## Search for the strain along [11-20] under uniaxial stress that gives SrBi2O6 (P-31m) the wanted minimum direct gap

Calculations with PBEsol (GPAW 26.7.0 with local orbitals) were used to establish which strain along [11-20] under uniaxial stress brings the minimum direct gap of SrBi2O6 (P-31m) to 1.49 eV, with a tolerance of 0.01 eV. Prior to computing the properties, each structure was relaxed with r2SCAN. Only the settings 0, +1, +2 and +3 % were accessible in the calculations.

The first run, at +1 %, gives 1.44 eV. One value that is too low does not indicate how the setting should change, so +3 % is tried next and gives 1.33 eV.

Joining the last two runs by a straight line gives an estimate of about +0.1 %, and the closest setting that can be used, 0 %, gives 1.49 eV. The result meets the target of 1.49 eV within the tolerance, which ends the search.